This entry searches 12 crystals that contain ruthenium for a net spin moment per atom of 0.34 μB within 0.03 μB. Each candidate is calculated in turn with PBEsol in GPAW 26.7.0. For each candidate, the density of states near the Fermi level is known from earlier calculations:

| candidate | structure | DOS within 0.2 eV of the Fermi level (states/eV per atom) |
|---|---|---|
| VCo4Ru5 | P4/mmm | 1.4 |
| LaRu2BiO6 | R32 | 0.6 |
| Ca2HfRuO6 | C2/m | 0.3 |
| TiRuPb2O6 | I4/m | 0.3 |
| KLaRu2O6 | Imm2 | 0.6 |
| Co5Ru | C2/m | 1.5 |
| CoRu | P-3m1 | 1.0 |
| CaRu2GeO6 | Fm-3m | 0.5 |
| CoNiRu | Pmm2 | 1.3 |
| Ru3Si | Fm-3m | 1.3 |
| CrRu2Si | Heusler | 0.4 |
| Fe3RuPb4 | R3 | 0.6 |

The candidates are crystals that contain ruthenium. Earlier results for crystals that contain ruthenium indicate that a higher density of states near the Fermi level mostly comes with a larger net spin moment per atom, and this guides which candidate is tried. A first calculation for VCo4Ru5 yields 0.68 μB. Too high: the search moves to a lower density of states near the Fermi level, choosing CoRu (1.0 states/eV per atom). The result is 0.68 μB. The result exceeds the target. Next is CaRu2GeO6, whose density of states near the Fermi level is lower at 0.5 states/eV per atom, and it gives 0.32 μB. This crystal is the one sought, and the search ends after three runs.